**Crystals of space group Ima2: selection by band gap**

The aim is to find which of 10 crystals of space group Ima2 has a band gap of 0.62 eV, within 0.10 eV. The band gap is calculated with PBE in CP2K 2026.2, one candidate at a time.

From earlier calculations, the mean nearest-neighbour distance is known for every candidate. The values are shown below.

\begin{tabular}{lr}
\hline
candidate & mean nearest-neighbour distance (Å) \\
\hline
GaAlSb2 & 2.70 \\
HfSiO4 & 1.73 \\
GaBSO2 & 1.69 \\
HfTaSi & 2.66 \\
SnSiO4 & 1.73 \\
Ga2AsP & 2.42 \\
InAlSb2 & 2.75 \\
Sr2In2O5 & 2.20 \\
HfGeO4 & 1.81 \\
SiGeO4 & 1.66 \\
\hline
\end{tabular}

Among crystals of space group Ima2, a larger mean nearest-neighbour distance has mostly gone with a smaller band gap in earlier results, and the search makes use of this.

Starting with SiGeO4, the search obtains a band gap of 3.77 eV. Because the last result is too high, the search moves to a crystal with a larger mean nearest-neighbour distance, namely Ga2AsP (2.42 Å). The result is 0.67 eV. That result is within the tolerance, so this is the crystal that was sought.